MgO (rock salt) and its lattice parameter a: a scan of pressure

Runs with PBEsol in VASP are used to determine the pressure at which MgO (rock salt) has a lattice parameter a of 4.1381 Å, within 0.0030 Å. Runs can be carried out at 0, 3, 6 and 9 GPa, and nowhere in between.

The search begins at 0 GPa, which gives 4.2098 Å. At this stage the result is too high. It is known that pressure usually shortens the lattice parameters, so the search moved to 6 GPa, which gave 4.1616 Å. A straight line through the last two runs reaches the target at about 8.9 GPa. The nearest available setting is 9 GPa, which gives 4.1399 Å. That is close enough to the target of 4.1381 Å, and the search stops after three runs.